## Crystals of two elements with a chosen band gap

Here we look for a crystal among 10 crystals of two elements with a band gap of 1.172 eV, within 0.070 eV, calculating the band gap with TASK in GPAW 26.7.0 candidate by candidate. All calculations start from structures that had already been relaxed with PBE+D3(BJ).

Below is the mean atomic mass of each candidate, known beforehand.

| candidate | structure | mean atomic mass (u) |
|---|---|---|
| Sb2S3 | R-3m | 68 |
| Sb2Se3 | R-3m | 96 |
| WS2 | P6_3/mmc | 83 |
| InS | R3m | 73 |
| HfSe2 | CdI2 type | 112 |
| HfCl4 | P2/c | 64 |
| HfSe2 | Pa-3 | 112 |
| GaSe | R3m | 74 |
| As2S3 | C2/m | 49 |
| Sb2Te3 | R-3m | 125 |

In earlier results for crystals of two elements, the ones with a higher mean atomic mass mostly had a smaller band gap. This serves as a guide for the search.

A first calculation for HfSe2 (CdI2 type) yields a band gap of 1.087 eV. That is below the target. Next comes Sb2Se3, with a lower mean atomic mass of 96 u, and it gives 0.287 eV. Against the rule of thumb, Sb2Se3 ends up further from the target. Clearly the mean atomic mass is not the only thing that matters here, so the search continues. Since the result is below the target, a crystal with a lower mean atomic mass comes next. WS2, at 83 u, gives 1.178 eV. That is close enough to 1.172 eV, which makes this the crystal the search was after.